Screening crystals of space group P-4m2 by maximum atomic spin moment

The maximum atomic spin moment should be 3.39 μB, within 0.30 μB. Candidates: 11 crystals of space group P-4m2, calculated in turn with PBEsol in the unnamed plane-wave code.

The table lists the mean nearest-neighbour distance of each candidate, taken from earlier calculations.

| candidate | mean nearest-neighbour distance (Å) |
|---|---|
| Mn2Co3Ni3 | 2.440 |
| Gd2O3 | 2.284 |
| ZnCoTe2 | 2.519 |
| AlRuN2 | 1.891 |
| FeNi3Pd3Pt | 2.556 |
| TiTaO4 | 1.972 |
| ZnCuO2 | 1.953 |
| ZnCoO2 | 1.944 |
| Y2MnCoPb2 | 2.818 |
| Gd2I2NCl | 2.859 |
| Mn3AgN | 2.073 |

In earlier results for crystals of space group P-4m2, mean nearest-neighbour distance and maximum atomic spin moment mostly rise together: a larger mean nearest-neighbour distance goes with a larger maximum atomic spin moment. The next candidate is chosen on that basis.

Run 1, FeNi3Pd3Pt: 3.01 μB.

The result is too low. Moving to a larger mean nearest-neighbour distance, Y2MnCoPb2 at 2.818 Å gives 3.35 μB.

That is within the tolerance around the target of 3.39 μB, so this crystal is the answer. The search took two runs.